## Screening films with (100) faces that contain sulfur for a given ionisation energy

Which of 13 films with (100) faces that contain sulfur has an ionisation energy of 5.38 eV, within 0.10 eV? We answer this by calculating the ionisation energy of one candidate after another with PBE in VASP. Prior to these calculations, the structures were relaxed with PBEsol. Values of band gap for all candidates, known from earlier calculations, are collected in the table below.

| candidate | crystal structure | film | band gap (eV) |
|---|---|---|---|
| GePbSeS(100) | Pmn2_1 | 8.0 Å | 0.901 |
| HgSO4(100) | Pmn2_1 | 13.1 Å | 1.590 |
| CdSO4(100) | Pmn2_1 | 16.3 Å | 3.039 |
| Mg2Si2SO5(100) | – | 12 Å, S at the surface | 2.545 |
| PbS2(100) | I4/mcm | 12.1 Å | 0.401 |
| PdSeS(100) | Pca2_1 | 5.8 Å | 0.727 |
| Pb3Te2S(100) | I4/mmm | 8.9 Å | 0.720 |
| MgZn4S5(100) | I-4 | 8.6 Å | 1.774 |
| BaCu2S2(100) | I4/mmm | 7.7 Å | 0.525 |
| Hf2Ti2SO7(100) | – | 8 Å, S at the surface | 2.855 |
| Pb4TeSe2S(100) | C2/m | 21.3 Å | 0.600 |
| CuAgS(100) | Cmcm | 3.9 Å | 2.358 |
| CuAsS(100) | Pnma | 11.3 Å | 0.186 |

The choice of candidates follows a trend from earlier results for films with (100) faces that contain sulfur: a larger band gap mostly comes with a higher ionisation energy.

The first candidate is HgSO4(100), with a calculated ionisation energy of 7.54 eV. Being above the target, the result calls for a smaller band gap. The next candidate, CuAsS(100) at 0.186 eV, gives 4.32 eV. From the last two results, a linear estimate suggests a band gap of about 0.648 eV. Among the remaining crystals, Pb4TeSe2S(100) (0.600 eV) is closest, and its value is 5.06 eV. A straight line through the last two results puts the target at a band gap of about 0.779 eV. Of the remaining candidates, PdSeS(100) comes nearest (0.727 eV), and it gives 5.32 eV. The search is thus complete after four runs, with this crystal as the result.